Here we look for the biaxial strain in the (001) plane at which the minimum direct gap of TiSiO4 (I-4) equals 4.173 eV, within 0.009 eV, based on PBEsol calculations in GPAW. Runs are available only at the following settings: -1, 0, +1 and +2 %.

A first run at −1 % yields 4.339 eV.

A first run at the edge of the range gave too high a value. There is nothing further out to try, so the search moves inward to 0 %, which yields 4.337 eV.

Going the same way a bit further, the run at +1 % gives 4.259 eV.

A straight line through the last two runs reaches the target at about +2.1 %. The nearest available setting is +2 %, which gives 4.169 eV.

That is within the tolerance, so the search ends here.